## Setting the density of TiMoN2 (Pmm2) by variation of biaxial strain in the (100) plane

The biaxial strain in the (100) plane giving a density of 7.302 g/cm³ ± 0.020 g/cm³ for TiMoN2 (Pmm2) is sought. Runs are made with PBEsol in GPAW. No settings other than -1, 0, +1 and +2 % can be run.

Starting at +2 %, a value of 7.186 g/cm³ is found. The value so far is too low. Since stretching a crystal usually lowers its density, the next setting was taken on the side this indicates: +1 %, which gave 7.306 g/cm³. This falls within the tolerance, so no further settings were tried. For exactly 7.302 g/cm³, interpolation between runs gives about +1.03 %.